Search among crystals that contain niobium for a given density of states near the Fermi level

This search looked for a crystal among 10 crystals that contain niobium whose density of states near the Fermi level came to 0.368 states/eV per atom within 0.020 states/eV per atom, calculating each candidate in turn with PBEsol in Elk 10.4.9. The geometries used here came from an earlier relaxation with r2SCAN.

The candidates and their known values of mean atomic mass were as follows.

| candidate | structure | mean atomic mass (u) |
|---|---|---|
| NbSi2 | P6_222 | 49.69 |
| NbMoN2 | P-3m1 | 54.22 |
| NbMoC2 | P4/mmm | 53.22 |
| TaNb3C4 | Pm-3m | 63.46 |
| NbMoSi2Ge2 | F222 | 65.05 |
| Nb2AgRu | P4/mmm | 98.69 |
| HfNbW2Si4 | Pmm2 | 93.93 |
| TiNbMo2 | Imm2 | 83.17 |
| Nb2MoCN2 | P-6m2 | 53.63 |
| Nb2Ag | Fmmm | 97.89 |

The choice of candidates followed earlier results for crystals that contain niobium, in which a higher mean atomic mass mostly came with a higher density of states near the Fermi level. The first candidate was NbMoN2, with a density of states near the Fermi level of 0.401 states/eV per atom. A result that high called for a lower mean atomic mass. The next candidate, NbMoC2, with a mean atomic mass of 53.22 u, gave 0.466 states/eV per atom. NbMoC2 did not follow the expected trend. Its result lay further from the target, showing that more than the mean atomic mass mattered, and the search continued from there. Since the value was above the target, the search moved to a lower mean atomic mass with NbSi2, at 49.69 u, which gave 0.379 states/eV per atom. The result matched the target of 0.368 states/eV per atom within the tolerance, so this crystal was the one sought.